The volume per atom of Ti4Al2CN (P-3m1) is to be brought to 13.44 Å³, within 0.01 Å³, by choosing the biaxial strain in the (0001) plane. Each run is a PBE calculation in VASP. The available settings are -1.5, -1, -0.5 and 0 %. Runs cannot be performed anywhere else.

We start at 0 % and obtain 13.62 Å³.

The current result is too high. Given that stretching a crystal usually gives it more volume, -0.5 % is the sensible next choice, and it yields 13.53 Å³.

Linearly, the target would lie at about -1.00 %. The closest setting available is -1 %. It gives 13.44 Å³.

This falls within the tolerance, which ends the search.